Question: at which thickness of a film with (010) faces does the electron affinity of ZnCd3Se2S2 (Cm) reach 4.258 eV, within 0.030 eV? Answered by calculations with PBEsol in GPAW. The admissible settings are 4.1, 6.2, 8.3 and 10.3 Å, and no others.

Starting at 4.1 Å: 3.676 eV. Since the first run already sat at an end of the range and came out too low, every remaining candidate lies on one side of it. Next: 8.3 Å. Result: 4.159 eV. The last step went the right way but not far enough, so 10.3 Å, further on, is next. It gives 4.241 eV. This is within the tolerance, and the search ends.